# What pressure gives KBiO2 (R-3m) the lattice parameter a we want?

The question here is which pressure brings the lattice parameter a of KBiO2 (R-3m) to 3.5112 Å, within 0.0040 Å. We answer it with r2SCAN calculations in the unnamed plane-wave code. Runs are possible at 0, 2.5, 5 and 7.5 GPa, and at no other settings.

To begin with, a run at 0 GPa gives 3.5919 Å.
The value so far is too high. Since pressure usually shortens the lattice parameters, the next setting to try is 5 GPa, which gives 3.5357 Å.
On a straight line through the last two points, the target sits at about 7.2 GPa. The closest setting available is 7.5 GPa, with a result of 3.5125 Å.
This is close enough to the target of 3.5112 Å, and the search stops.